The question here is which of 10 crystals of three elements has a Debye temperature of 538.0 K, within 10.0 K. The Debye temperature is calculated with PBEsol in SIESTA, for one candidate at a time. The mean nearest-neighbour distance of each candidate is already known from earlier calculations and is listed in the following table.

| candidate | mean nearest-neighbour distance (Å) |
|---|---|
| LiTaO2 (P6_3/mmc) | 2.1130 |
| HfSnO4 (Cmmm) | 2.0804 |
| BaNbO3 (cubic perovskite) | 2.2104 |
| Ga2SiSe (I-42d) | 2.4390 |
| GeSnS4 (I-4) | 2.2869 |
| SnSiO4 (Pc) | 1.7541 |
| ScTaO4 (Cmmm) | 1.9932 |
| AgInTe2 (P4/mmm) | 2.9551 |
| BaPb2P2 (P-3m1) | 2.8886 |
| Li4AgCl5 (I4/mmm) | 2.5358 |

Earlier results for crystals of three elements show that those with a larger mean nearest-neighbour distance mostly have a lower Debye temperature. This guides the choice among the candidates. We begin with HfSnO4, for which the calculation gives 480.8 K. Being too low, this points towards a smaller mean nearest-neighbour distance. The candidate ScTaO4, with a mean nearest-neighbour distance of 1.9932 Å, gives 545.7 K. This meets the target 538.0 K within the tolerance, and the search among the crystals concludes after two runs.